### Share of Rh replaced by Ag needed for a target density of states near the Fermi level in ScRh (CsCl type)

Search over share of Rh replaced by Ag for ScRh (CsCl type). Goal: density of states near the Fermi level = 0.71 states/eV per atom within 0.02 states/eV per atom. Runs: LDA, Quantum ESPRESSO. Runs are available only at 25, 50, 75 and 100 %.

At 75 %: 0.81 states/eV per atom. Above target, direction unknown from one point. Second run at 50 % gives 0.70 states/eV per atom. The result is close enough to 0.71 states/eV per atom. Search ends.